## Finding a crystal with a given heat capacity at 300 K among crystals of the Cu3Au type

Which of 8 crystals of the Cu3Au type has a heat capacity at 300 K of 24.92 J/(K·mol of atoms), within 0.08 J/(K·mol of atoms)? To answer this, the heat capacity at 300 K was calculated for one candidate at a time with PET-OMAD-S in UPET. The volume per atom of each candidate, known from earlier calculations, is listed in the following table.

```
candidate,volume per atom (Å³)
Ag3Pb,19.3
Ir3Ru,13.9
Pt3Ir,14.8
CaTl3,27.0
NbRh3,14.2
LuPt3,16.4
YPd3,16.7
Pt3Ru,14.6
```

In earlier results for crystals of the Cu3Au type, a larger volume per atom usually came with a higher heat capacity at 300 K. Candidates were selected with this in mind. Calculation starts with Pt3Ir, which gives 24.40 J/(K·mol of atoms). Since the value is below the target, the next choice is LuPt3, whose volume per atom is larger at 16.4 Å³. The result is 24.89 J/(K·mol of atoms). Hence this crystal is the one being looked for, and no further candidates need to be examined.